To locate the biaxial strain in the (0001) plane giving a maximum zone-centre phonon frequency without LO shift of 340.9 cm⁻¹ (within 0.5 cm⁻¹) for MoTeSe (P-6m2), a series of LDA calculations was run in SIESTA 5.4.2. The grid of settings comprised -3, -2, -1 and 0 % only.

Starting at 0 %, we obtained 337.2 cm⁻¹. The starting run was made at the end of the available range, and its value was too low. Only settings on one side were left, and -2 % was tried next. It gave 343.9 cm⁻¹.

According to a linear estimate based on the last two runs, the target lay at about -1.1 %. The next run was therefore made at -1 %, giving 340.8 cm⁻¹. This agreed with the target of 340.9 cm⁻¹ within the tolerance, and no more runs were needed after three runs.